## Biaxial strain in the (001) plane needed for Al3InN4 (Pm) to reach a target density

For Al3InN4 (Pm), the biaxial strain in the (001) plane was sought at which the density equalled 4.441 g/cm³ to within 0.009 g/cm³. All runs used MACE-MPA-0+D3(BJ) in MACE. Runs were restricted to 0, +1, +2 and +3 %.

The first run, at +3 %, gave 4.326 g/cm³. It was known that stretching a crystal usually lowers its density. As the current value was too low, the search moved to +2 %, which gave 4.381 g/cm³. A straight-line estimate through the last two results gave roughly +0.9 %. Rounded to the nearest available setting, +1 %, this yielded 4.439 g/cm³. The target of 4.441 g/cm³ was met at +1 %, with 4.439 g/cm³, after three runs.